To find a crystal among 10 films that contain nickel with a density of states near the Fermi level of 0.506 states/eV per atom (within 0.030 states/eV per atom), candidates were calculated one after another at the PBEsol level using the unnamed code.

The following table collects the mean nearest-neighbour distances of the candidates, which are known from earlier calculations.

```
candidate,crystal structure,film,mean nearest-neighbour distance (Å)
NiSi2(110),fluorite,11.4 Å,2.296
TiNi4Si2Ge(100),–,"9 Å, Ti at the surface",2.335
InNi3(0001),P6_3/mmc,6.2 Å,2.512
MnFeNiPt(11-20),R3m,4.0 Å,2.443
Y2Ni2Ge(100),Immm,8.2 Å,2.546
Al5Ni2PtRu2(110),P4/mmm,8.5 Å,2.483
NiPdSiGe(001),P2_1/m,12.0 Å,2.338
NiSbS(001),P2_13,5.9 Å,2.317
NbNiO4(010),P2/c,10.9 Å,1.881
Ni3Sn2(100),Pnma,14.1 Å,2.508
```

Earlier results for films that contain nickel show that those with a larger mean nearest-neighbour distance mostly have a higher density of states near the Fermi level. This guides the choice among the candidates. The search starts with MnFeNiPt(11-20), which yields a density of states near the Fermi level of 1.218 states/eV per atom. The value lies above the target, and the next candidate, NiSi2(110), has a smaller mean nearest-neighbour distance of 2.296 Å. It yields 0.263 states/eV per atom. On a linear estimate, the target should be met at a mean nearest-neighbour distance near 2.333 Å. TiNi4Si2Ge(100), with a mean nearest-neighbour distance of 2.335 Å, is the nearest of the remaining crystals and gives 0.509 states/eV per atom. With this result, the search has found the crystal it was looking for, after three runs.